This search goes through 14 crystals that contain titanium looking for a density of states near the Fermi level of 0.299 states/eV per atom within 0.020 states/eV per atom. The density of states near the Fermi level of each candidate comes from a separate r2SCAN calculation in VASP 6.6.1.

For reference, the candidates and their volumes per atom from earlier calculations are:

| candidate | volume per atom (Å³) |
|---|---|
| TiPdGe (P-62m) | 15.57 |
| TiMo3 (Cmmm) | 15.78 |
| Ti2CN (Pmm2) | 10.26 |
| YTiO3 (cubic perovskite) | 11.53 |
| TiW3N2 (Imm2) | 12.00 |
| Ti4Al3Si (Cmmm) | 15.52 |
| TiTaSiC (R3m) | 13.53 |
| TiSiC2 (Pmm2) | 11.29 |
| TiCu2W (P4mm) | 13.93 |
| TiGaNi2 (Heusler) | 12.41 |
| Ti4CrN5 (I4/m) | 9.43 |
| Ti2WMoC4 (C2/m) | 10.22 |
| Hf2TiWC4 (C2/m) | 11.25 |
| Ti3MoCN (Imm2) | 12.86 |

In earlier results for crystals that contain titanium, the density of states near the Fermi level was mostly higher where the volume per atom was larger. We use that to pick the next candidate. For TiSiC2, the first candidate, we get 0.344 states/eV per atom. That is too high, so we move to a crystal with a smaller volume per atom: Hf2TiWC4, at 11.25 Å³. It gives 0.292 states/eV per atom. Since the value is within the tolerance, this is the crystal the search was meant to find.